We seek the share of C replaced by N at which HfC (rock salt) has a Poisson's ratio of 0.2523 (tolerance 0.0050). The Poisson's ratio is calculated with SevenNet-0, using SevenNet. Only 0, 25, 50, 75 and 100 % may be used as settings for the runs.

The first run, at 75 %, gives 0.3117. Since the result exceeds the target and one run gives no direction, we next try 50 % and obtain 0.2830. A linear estimate from the last two runs puts the target near 23 %. We take the closest setting, 25 %, and obtain 0.2649. A straight line through the two latest results meets the target near 8 %, so the next run is at 0 %: 0.2528. That is close enough to the target, so we stop here.